We looked for a crystal with a Debye temperature of 255.48 K, within 6.00 K, among 11 crystals that contain indium. Each candidate was calculated in turn with PBE+D3(BJ) in CP2K. The volume per atom of each candidate was known from earlier calculations and is listed in the following table.

```
candidate,volume per atom (Å³)
InAlSb2 (I-42d),32.038
AlInSbAs (P3m1),28.954
K2AlInTe4 (I-42m),32.356
InBSbAs (R3m),23.268
InAs (rock salt),22.921
InBSbN (P3m1),17.491
In3AsP2 (P3m1),26.739
In3As2N (I-4m2),23.898
AlIn2As3 (P3m1),26.649
AlInP2 (R3m),22.875
InSb (wurtzite),35.389
```

Earlier results for crystals that contain indium had shown that those with a larger volume per atom mostly had a lower Debye temperature, and this guided the choice.

For InBSbN, the first candidate, the Debye temperature was 345.52 K.

Too high a value led to In3AsP2, whose volume per atom of 26.739 Å³ was larger. The calculation gave 267.76 K.

A straight line through the two most recent results met the target at a volume per atom of about 28.199 Å³. Since AlInSbAs came nearest with 28.954 Å³, it was taken next and gave 253.07 K.

This result met the target of 255.48 K within the tolerance, so the crystal sought had been identified after three runs.